# Finding the strain along [1-100] under uniaxial stress at which W4SeS7 (P3m1) reaches a target density

The question addressed here is which strain along [1-100] under uniaxial stress brings the density of W4SeS7 (P3m1) to 8.24 g/cm³, to within 0.01 g/cm³, and it is answered by a series of GFN1-xTB calculations with tblite 0.8.0. Within the present set of calculations, the setting can take only the values 0, +0.8, +1.6 and +2.4 %, and values in between are not accessible.

The search opens with a run at 0 %, which gives 8.33 g/cm³. As the current result is too high and stretching a crystal usually lowers its density, the search continues on the side this indicates, with +0.8 %. That run gives 8.29 g/cm³. A linear estimate based on the two latest runs puts the target near +1.80 %. Running at +1.6 %, the nearest available setting, we obtain 8.24 g/cm³. At +1.6 % the result of 8.24 g/cm³ satisfies the target of 8.24 g/cm³, and no further runs are needed. In total, three runs were made.